## Tuning the maximum zone-centre phonon frequency without LO shift of Na2Se (antifluorite) by biaxial strain in the (110) plane

At which biaxial strain in the (110) plane does the maximum zone-centre phonon frequency without LO shift of Na2Se (antifluorite) reach 176.1 cm⁻¹, within 0.4 cm⁻¹? PBEsol calculations in Quantum ESPRESSO are used to find out. Only -1, 0, +1 and +2 % can be used as settings for the runs.

We start at 0 % and obtain 177.4 cm⁻¹.
The result is above the target. A run at -1 % shows which way to move, giving 182.6 cm⁻¹.
The step went the wrong way, so we try the other side, at +1 %, and obtain 175.9 cm⁻¹.
With the result this close to 176.1 cm⁻¹, within the tolerance, no further runs are needed. The search took three runs.
Between the runs, interpolation gives about +0.87 % for exactly 176.1 cm⁻¹.